Identification of a crystal with a given band gap among crystals that contain yttrium

Calculations with PBE in SIESTA 5.4.2 are made, one candidate after another, to find which of 10 crystals that contain yttrium reaches a band gap of 4.1 eV within 0.2 eV.

Listed below is the formation energy of each candidate, as found in earlier calculations.

\begin{tabular}{lr}
\hline
candidate & formation energy (eV/atom) \\
\hline
Y2Ge2O7 (Fd-3m) & -2.67 \\
KYGa2Sb2 (Pmm2) & -0.39 \\
CsYMn2O6 (P-6m2) & -1.92 \\
YNi4Cu (Cmmm) & -0.29 \\
YNi2Si2 (I4/mmm) & -0.87 \\
Y2O3 (P-3m1) & -3.61 \\
LaYTa2O8 (C2) & -3.31 \\
YGa4N5 (R-3m) & -0.41 \\
Y2ScInN4 (I4/mmm) & -1.41 \\
YTaW4 (F-43m) & 0.10 \\
\hline
\end{tabular}

Within crystals that contain yttrium, earlier calculations show that a smaller band gap mostly accompanies a higher formation energy. Candidates are chosen with this in mind.

The search begins with YTaW4. Its band gap is calculated to be 0.0 eV.

Since the value is too low, Y2Ge2O7 is calculated next, its formation energy (-2.67 eV/atom) being lower. The result is 2.6 eV.

This is too low, so a crystal with a lower formation energy is taken next: Y2O3, whose formation energy is -3.61 eV/atom. It gives 4.1 eV.

Its value lies within the tolerance, and this crystal is accordingly the one that was sought. The search required three runs.